# Locating a crystal with a given maximum zone-centre phonon frequency without LO shift among crystals that contain molybdenum

The task is to find, among 10 crystals that contain molybdenum, a crystal whose maximum zone-centre phonon frequency without LO shift is 797 cm⁻¹ to within 20 cm⁻¹. Candidates are computed one by one with PET-OMat-S in UPET 0.3.1. The following table collects the mean nearest-neighbour distance of the candidates, as found in earlier calculations.

| candidate | structure | mean nearest-neighbour distance (Å) |
|---|---|---|
| NbMo2CN2 | P3m1 | 2.1839 |
| Mo3Si | Fm-3m | 2.6835 |
| Rh2WMo | P4/mmm | 2.7515 |
| TaNb3Mo2C3 | P3m1 | 2.1651 |
| TiMo2N3 | P-3m1 | 2.1573 |
| Mo8N5 | P-4m2 | 2.1077 |
| Nb2V3Mo3 | Pmm2 | 2.6494 |
| Li2IrMoO6 | R-3 | 1.9459 |
| ZrMo2N3 | P6_322 | 2.2137 |
| Nb2Co3Mo3 | Amm2 | 2.5747 |

For crystals that contain molybdenum, previous results suggest that the maximum zone-centre phonon frequency without LO shift is mostly lower where the mean nearest-neighbour distance is larger. The choice is guided by this. The first candidate is Mo3Si, with a maximum zone-centre phonon frequency without LO shift of 287 cm⁻¹. That is too low, so next we take a crystal with a smaller mean nearest-neighbour distance: Li2IrMoO6, whose mean nearest-neighbour distance is 1.9459 Å. It gives 783 cm⁻¹. This result is within the tolerance of the target value, so the search stops, having needed two runs.